# Setting the density of HfTi2GeO8 (P2) through the biaxial strain in the (001) plane

The aim is to find the biaxial strain in the (001) plane at which HfTi2GeO8 (P2) has a density of 5.48 g/cm³, to within 0.01 g/cm³. Calculations use CHGNet 0.3.0+D3(BJ) in the chgnet package. Calculations can be done at -1.2, 0, +1.2 and +2.4 % only.

A first calculation at -1.2 % yields 5.54 g/cm³. So far the value is too high. We know that stretching a crystal usually lowers its density. The search therefore moves to 0 % and obtains 5.51 g/cm³. A straight line through the last two runs reaches the target at about +1.2 %. The nearest available setting is +1.2 %. It gives 5.48 g/cm³. The result meets the target of 5.48 g/cm³ within the tolerance. The search ends after three runs.